## Matching a target minimum optical phonon frequency among crystals of space group P3m1

Target: a minimum optical phonon frequency of 256.66 cm⁻¹, within 4.00 cm⁻¹. Candidates: 12 crystals of space group P3m1. Method: LDA in GPAW 26.7.0, one calculation per candidate. Each candidate's mean atomic mass is already available. Here they are.

| candidate | mean atomic mass (u) |
|---|---|
| Si5Ge | 36 |
| MgHgS2 | 72 |
| ZnHgSe2 | 106 |
| Al3SbAs2 | 59 |
| GaInSbAs | 95 |
| SiGe3 | 61 |
| Ga4Se3S | 68 |
| ScAlInN3 | 38 |
| Cd3SeS2 | 80 |
| GaIn2SbAs2 | 95 |
| GaBN2 | 27 |
| Cd3Te2Se | 112 |

For crystals of space group P3m1, earlier data suggest the mean atomic mass and the minimum optical phonon frequency mostly move in opposite directions: a higher mean atomic mass usually means a lower minimum optical phonon frequency. This steers the search.

Candidate one is GaInSbAs, and it gives 38.39 cm⁻¹. That is too low, so a crystal with a lower mean atomic mass is next: GaBN2, whose mean atomic mass is 27 u. It gives 258.34 cm⁻¹. This is the crystal we were looking for, found after two runs.